# Selecting one of the crystals that contain aluminium by its formation energy

Which of 13 crystals that contain aluminium has a formation energy of −0.14 eV/atom, within 0.03 eV/atom? The formation energy is calculated for one candidate at a time with RPBE+D3 in VASP 6.6.1. Earlier calculations give the mean nearest-neighbour distance of each candidate, as listed below.

```
candidate           mean nearest-neighbour distance (Å)
LiAlSi (P4/nmm)                                  2.5677
AlGaCdTe4 (I-4)                                  2.6758
AlGaIn2Se6 (P-6m2)                               2.5987
AlGaIn2O6 (P-6m2)                                1.9869
InAlSb2 (R3m)                                    2.7254
AlGaIn2S6 (P-6m2)                                2.4551
Al2CdTe4 (I-4)                                   2.6747
Al2SbAs (P-4m2)                                  2.5462
Al2PCl (Pmn2_1)                                  2.2620
Al4SeS3 (P-3m1)                                  2.3598
Al4SbAs3 (P3m1)                                  2.4981
Al4SeS3 (P-6m2)                                  2.3598
Al2TeSe (R3m)                                    2.5621
```

For crystals that contain aluminium, earlier results suggest that the formation energy is mostly higher where the mean nearest-neighbour distance is larger. The choice of candidates follows this trend.

The first candidate is Al4SeS3 (P-6m2), with a formation energy of −0.87 eV/atom.

The value falls short of the target. Next is AlGaCdTe4, which has a larger mean nearest-neighbour distance (2.6758 Å), and it gives −0.43 eV/atom.

Since the value is too low, the search turns to a larger mean nearest-neighbour distance, choosing InAlSb2 (2.7254 Å). It gives −0.13 eV/atom.

That matches the target of −0.14 eV/atom, and the search stops with this crystal.